In this exercise, we look for the biaxial strain in the (001) plane at which BaSrZrSnO6 (F-43m) has a minimum direct gap of 3.85 eV, to within 0.03 eV. The calculations use LDA in VASP. For the geometry, we used structures that had already been relaxed with PBEsol. The available runs cover -1.2, 0, +1.2 and +2.4 %, and no other settings.

We start at +1.2 % and get 4.07 eV.

We are above the target. To find out which direction helps, we run at -1.2 % as well, which gives 4.44 eV.

From a straight line through the last two points, the target should lie near +2.6 %. The closest setting we can use is +2.4 %, and there the result is 3.87 eV.

That meets the target of 3.85 eV within the tolerance, and the search ends.

Here are all of these runs together, in the order we carried them out.

```json
[
  {"strain (%)": 1.2, "minimum direct gap (eV)": 4.07},
  {"strain (%)": -1.2, "minimum direct gap (eV)": 4.44},
  {"strain (%)": 2.4, "minimum direct gap (eV)": 3.87}
]
```